The task is to find the biaxial strain in the (001) plane at which BaSnO3 (cubic perovskite) has a band gap of 1.256 eV, within 0.020 eV. The calculations are carried out with G0W0@PBE in VASP 6.6.1. Before these calculations, all structures were relaxed using PBE. The runs are restricted to -0.5, 0, +0.5 and +1 %, and no other settings can be used.

Starting at 0 %, we obtain 1.394 eV.

This lies above the target, and one point alone does not tell us which way to move. At +0.5 % we obtain 1.266 eV. This is within the tolerance, so the search stops here.